# Searching crystals that contain tin for a target effective hole mass

The question here is which of 11 crystals that contain tin has an effective hole mass of 1.744 mₑ, within 0.070 mₑ. We calculate the effective hole mass for one candidate at a time, using r2SCAN+rVV10 in the unnamed plane-wave code.

The candidates and their band gap, as known from earlier calculations, are these:

```
candidate	structure	band gap (eV)
Hf2SiSnO8	Cmm2	3.62
PtSnS4	C2/m	1.02
Si3SnO8	P3m1	3.85
CdSn5S6	Pm	0.72
SiSn2PbO8	Cmmm	0.93
Zn2GeSnO6	R3	2.60
Zr2SiSnO8	Cmm2	3.33
Sn3I5Br	P3m1	1.87
Ti2SiSnO8	Cmm2	2.08
SiSnPb2P4	I-4	0.30
HgSnPb4Se6	P-3m1	0.42
```

Earlier results for crystals that contain tin show that those with a larger band gap mostly also have a larger effective hole mass. We used this to guide the choice of candidates.

The first candidate is Sn3I5Br, and its effective hole mass comes out as 1.344 mₑ.

The result is below the target. We therefore pick Zn2GeSnO6, whose band gap is larger at 2.60 eV, and obtain 2.204 mₑ.

The next candidate is chosen with a straight line through the last two results, which meets the target at a band gap of about 2.21 eV. This is closest to Ti2SiSnO8 (2.08 eV), which gives 1.708 mₑ.

This crystal is the one the search was after. Finding it took three runs in total.